We wanted to find the pressure at which the lattice parameter c of K6Si2O7 (P2_1/c) came to 10.0300 Å, within 0.0400 Å, and answered this with r2SCAN calculations in VASP. Runs could be carried out only at 0, 4, 8 and 16 GPa, so the search was restricted to these settings.

At 4 GPa, the first calculation gave 10.5471 Å.

At this stage the value was too high. It is known that pressure usually shortens the lattice parameters. The search therefore continued with 8 GPa, and the result was 10.3303 Å.

A straight line through the last two runs reached the target at about 13.5 GPa. The nearest available setting was 16 GPa, which gave 10.0268 Å.

This fell within the tolerance, so the search was complete after three runs.